This entry searches 12 crystals that contain magnesium for a formation energy of -1.25 eV/atom. A deviation of 0.08 eV/atom is accepted. Each candidate is calculated in turn with SevenNet-0 in SevenNet.

The following table lists each candidate with its mean atomic mass.

| candidate | structure | mean atomic mass (u) |
|---|---|---|
| Mg2ZnCd2Te5 | R3m | 97.7 |
| Mg4SiSnO8 | C2/m | 26.6 |
| Mg2Cd2SiSnO8 | Imm2 | 39.2 |
| SrMg2Sn2S5 | I4/mmm | 53.4 |
| MgAl3GaCdO8 | R3m | 29.7 |
| LaMgGa | P-6m2 | 77.6 |
| CaMgTe4 | P2_1/c | 95.8 |
| Mg3ZnSe4 | Pm-3m | 56.8 |
| MgGeO3 | R-3 | 29.0 |
| Mg4Se3S | P-43m | 45.8 |
| MgSi2Ge2Sn3N8 | P1 | 43.4 |
| Mg5ZnO6 | Cmmm | 23.6 |

For crystals that contain magnesium, the mean atomic mass and the formation energy tend to rise together. A higher mean atomic mass usually means a higher formation energy. The search uses this pattern.

1. The first candidate is Mg4SiSnO8. Its formation energy comes out as -2.48 eV/atom.
2. The result falls short. Next comes SrMg2Sn2S5, with a higher mean atomic mass of 53.4 u. The calculation gives -1.09 eV/atom.
3. If the last two results are joined by a straight line, the target corresponds to a mean atomic mass of roughly 50.3 u. Among those not yet calculated, Mg4Se3S (45.8 u) is nearest, and the result is -1.29 eV/atom.

The calculation for Mg4Se3S gives -1.29 eV/atom. That meets the target of -1.25 eV/atom. The search took three runs.